At which biaxial strain in the (001) plane does the density of states near the Fermi level of Cu3Se2 (P-42_1m) come to 0.818 states/eV per atom, within 0.004 states/eV per atom? I tried to answer this with PBEsol calculations in GPAW. I used crystal structures that had already been relaxed with r2SCAN. I could only run the calculations at -3.6, -2.4, -1.2 and 0 %, so the answer has to come from those settings.

At 0 %, the result is 0.833 states/eV per atom. At the edge of the available range, the first setting gives a value above the target. The search is thus restricted to one side. Setting −2.4 % is tried next and yields 0.790 states/eV per atom. Drawing a straight line through the last two results, I expect the target near −0.8 %. I ran the closest available setting, −1.2 %, and got 0.819 states/eV per atom. This is within the tolerance, so the search is over.